A search of crystals that contain carbon for a specified maximum zone-centre phonon frequency without LO shift

The task was to identify which of 12 crystals that contain carbon has a maximum zone-centre phonon frequency without LO shift of 757 cm⁻¹ within 60 cm⁻¹. The maximum zone-centre phonon frequency without LO shift was computed successively for individual candidates with optB88-vdW in CP2K. Earlier calculations provide the mean nearest-neighbour distance for all candidates, as summarised below.

```
candidate	mean nearest-neighbour distance (Å)
YC2 (I4/mmm)	1.6757
ZrHfCN (P3m1)	2.2954
Ti3AuC (Pm-3m)	2.2607
TaC (rock salt)	2.2340
TaNbC2 (P-6m2)	2.2396
HfSiC2 (R3m)	1.9701
GePb2C (P-4m2)	2.5094
Ta2CN (P-6m2)	2.2442
LuC2 (I4/mmm)	1.6548
Hf2CN4 (P-3m1)	1.7203
CaCN2 (R-3m)	1.5475
NbC (rock salt)	2.2539
```

For crystals that contain carbon, earlier results indicate that the maximum zone-centre phonon frequency without LO shift is mostly lower where the mean nearest-neighbour distance is larger. The search made use of this relation.

The first candidate, Hf2CN4, gives a maximum zone-centre phonon frequency without LO shift of 2028 cm⁻¹. As the result exceeds the target, we turned to a crystal with a larger mean nearest-neighbour distance, namely ZrHfCN (2.2954 Å), which yields 695 cm⁻¹. Fitting a straight line to the last two points, the target corresponds to a mean nearest-neighbour distance near 2.2687 Å. Ti3AuC, at 2.2607 Å, is the nearest candidate left and yields 673 cm⁻¹. Contrary to the rule of thumb, the result for Ti3AuC moved away from the target, indicating that the mean nearest-neighbour distance is not the only factor. To raise the result, we selected a crystal with a smaller mean nearest-neighbour distance: TaC, at 2.2340 Å. Its calculation yields 540 cm⁻¹. The value for TaC departs further from the target, against the expected trend, so the mean nearest-neighbour distance evidently does not determine the outcome alone. As the result falls short of the target, we turned to a crystal with a smaller mean nearest-neighbour distance, namely HfSiC2 (1.9701 Å), which yields 766 cm⁻¹. As this value matches the target within the tolerance, the search ends with this crystal, after five runs in total.